**The biaxial strain in the (010) plane at which CrMoSb4 (P2) reaches a target density**

Which biaxial strain in the (010) plane gives CrMoSb4 (P2) a density of 7.52 g/cm³, within 0.01 g/cm³? We address this with PBE calculations in VASP. Calculations are available only at -3, -2, -1 and 0 %.

We start at 0 %. This gives 7.43 g/cm³.

The current result is too low. It is known that stretching a crystal usually lowers its density. This points to -1 %, which yields 7.52 g/cm³. With this result inside the tolerance, the search stops.